Using MACE-MPA-0 in MACE, we look for the share of Mg replaced by Cd that brings the bulk modulus of PrMg3 (Fm-3m) to 46.4 GPa, within 0.6 GPa. Runs are available at 0, 33.3, 66.7 and 100 % and at no other setting, so the answer must be one of these.

We begin at 33.3 %, which gives 41.9 GPa.

Too low. With only one run we lack a direction, so we calculate at 66.7 % and find 46.3 GPa. The result matches 46.4 GPa within the tolerance, which ends the search.